Selection of a crystal with a required band gap from crystals that contain hafnium

The aim is to identify, among 8 crystals that contain hafnium, one whose band gap equals 3.984 eV within 0.200 eV. Each candidate is calculated separately in SIESTA using AM05. For each candidate, the mean nearest-neighbour distance is available from earlier work and appears in the table below.

| candidate | structure | mean nearest-neighbour distance (Å) |
|---|---|---|
| HfPbO3 | cubic perovskite | 2.23 |
| Hf2Ti2CN | I-4m2 | 2.15 |
| Y2Zr3Hf2Ti | Fmm2 | 3.08 |
| Ba2ZrHfO6 | Fm-3m | 2.26 |
| Sr2ZrHfS2O4 | I4/m | 2.33 |
| ZrHfTiMoSi8 | P2 | 2.54 |
| Hf3GeO8 | R3m | 1.85 |
| HfTiVN3 | P3m1 | 2.12 |

Among crystals that contain hafnium, earlier results indicate that a larger mean nearest-neighbour distance mostly goes with a smaller band gap. The choice of candidates follows this trend.

The search begins with ZrHfTiMoSi8, for which the calculated band gap is 0.000 eV.

This lies below the target. With its smaller mean nearest-neighbour distance of 1.85 Å, Hf3GeO8 is calculated next and gives 5.114 eV.

A straight line through the last two results puts the target at a mean nearest-neighbour distance of about 2.00 Å. Among the remaining candidates, HfTiVN3 comes nearest, with 2.12 Å, and it gives 0.000 eV.

The search ends here without a match. Judging by the results obtained so far and by the rule that guided the search, the crystal sought should have a mean nearest-neighbour distance between 1.85 Å and 2.12 Å, yet none of the candidates not yet computed falls within that interval. The closest value found was that of Hf3GeO8, at 5.114 eV.